To find a mean nearest-neighbour distance of 2.02 Å, within 0.03 Å, among 12 crystals that contain nitrogen, I ran r2SCAN+D4 calculations in VASP for one candidate after another.

The mean atomic mass of each candidate is already known and is listed below.

```
candidate,mean atomic mass (u)
CsSN (Amm2),60
Ga4P3N (P-43m),48
GaBAsN (P-6m2),42
Zn2NCl (P3m1),45
MgSiN2 (I-42d),20
AlNO4 (I-4),17
AlB2PN2 (P3m1),18
InB2PN2 (P3m1),33
AlGaPN (R3m),35
GaB2PN2 (P3m1),25
H4C4NO (C2/c),8
Al7GaN8 (Pmm2),23
```

Earlier results for crystals that contain nitrogen show that those with a higher mean atomic mass mostly also have a larger mean nearest-neighbour distance, and this is used to guide the choice of candidates.

Starting with H4C4NO, the result is 1.12 Å. That is too low, so the next candidate should have a higher mean atomic mass: CsSN, at 60 u. It gave 2.08 Å. That is too high, so the next candidate should have a lower mean atomic mass: Ga4P3N, at 48 u. It gave 2.15 Å. The result for Ga4P3N moved away from the target, against the rule of thumb, so the mean atomic mass is evidently not all that counts. Since the result is above the target, I chose a crystal with a lower mean atomic mass, namely GaBAsN (42 u), which gave 1.89 Å. A linear estimate from the last two results points to a mean atomic mass near 45 u. The closest remaining candidate is Zn2NCl, at 45 u, which gives 2.04 Å. The search ends with Zn2NCl, whose result of 2.04 Å meets the target.